## Locating the biaxial strain in the (001) plane at which NaHO (P2_1/m) attains a given strain normal to the plane

The biaxial strain in the (001) plane at which the strain normal to the plane of NaHO (P2_1/m) attains -0.99 %, within 0.10 %, was located by means of r2SCAN calculations in the unnamed code. Runs are available at -2, -1, +1 and +2 % and at no other settings.

At +1 %, the initial run gave a value of -0.54 %. It is known that a crystal that is stretched in a plane usually gets thinner across it. With the current value too high, the search moved to +2 %, where the result was -1.27 %. No setting met the tolerance. The target of -0.99 % lies between the results for +1 % and +2 %, which are neighbouring settings, but neither result is close enough. The nearer of the two is +2 %, with -1.27 %, and linear interpolation between them places the target at about +1.6 %.